## Candidates among crystals of three elements for a chosen c-axis phonon-limited electron mobility at 300 K

The aim is to find which of 11 crystals of three elements has a c-axis phonon-limited electron mobility at 300 K of 1352 cm²/(V s), to within 50 cm²/(V s). The c-axis phonon-limited electron mobility at 300 K is calculated for one candidate at a time with PBEsol in Quantum ESPRESSO 7.5. For the mobility, the bands were fitted to HSE06 in VASP, and the electron–phonon couplings come from a GGA in Quantum ESPRESSO. The effective electron mass of each candidate, known from earlier calculations, is listed below.

| candidate | electron mass (mₑ) |
|---|---|
| KInS2 (R-3m) | 0.21 |
| InAlN2 (R3m) | 0.13 |
| AlIn2N3 (I-4m2) | 0.08 |
| YInN2 (P3m1) | 0.12 |
| BPS4 (I-4) | 2.05 |
| CdZnS2 (P3m1) | 0.14 |
| MgZnSe2 (P3m1) | 0.13 |
| ScAl2N3 (I-4m2) | 0.45 |
| Zn2TeS (P-4m2) | 0.12 |
| SrMg2N2 (P-3m1) | 0.20 |
| KRhO2 (R-3m) | 1.01 |

The choice is guided by earlier results for crystals of three elements: in these, the c-axis phonon-limited electron mobility at 300 K is mostly lower where the effective electron mass is larger.

1. SrMg2N2 is tried first and gives 325 cm²/(V s).
2. Too low, so YInN2 is chosen next for its smaller effective electron mass of 0.12 mₑ. Its result is 319 cm²/(V s).
3. For YInN2 the result moves away from the target, which shows that the effective electron mass does not decide everything. As the result is too low, the search moves to a smaller effective electron mass, choosing AlIn2N3 (0.08 mₑ). This gives 1303 cm²/(V s).

This is the crystal that matches 1352 cm²/(V s), so the search finishes here.